### Target maximum zone-centre phonon frequency without LO shift among crystals of space group R3m

This page records a search among 10 crystals of space group R3m for a maximum zone-centre phonon frequency without LO shift of 276 cm⁻¹, within 10 cm⁻¹. Each candidate is calculated in turn with PET-OMat-S in UPET.

From earlier calculations, the following values of bulk modulus are available for the candidates:

```
candidate,bulk modulus (GPa)
SiSn2Pb,37
In5Sb3As2,40
Co2NiPd2,184
Ta2GaC,191
Cd5Hg2TeS6,48
LiSnTeSe,33
Si3Sn,67
CrCdSe2,48
Ga4InBi5,35
CoNiSi2Ge2,137
```

The candidates were chosen with the help of a trend seen in earlier results for crystals of space group R3m: where the bulk modulus is higher, the maximum zone-centre phonon frequency without LO shift is mostly higher as well.

First, LiSnTeSe is tried, giving 232 cm⁻¹.

The value lies below the target, and a candidate with a higher bulk modulus is taken: Cd5Hg2TeS6 (48 GPa), which gives 280 cm⁻¹.

With this, the sought crystal is found, and no further candidates were calculated.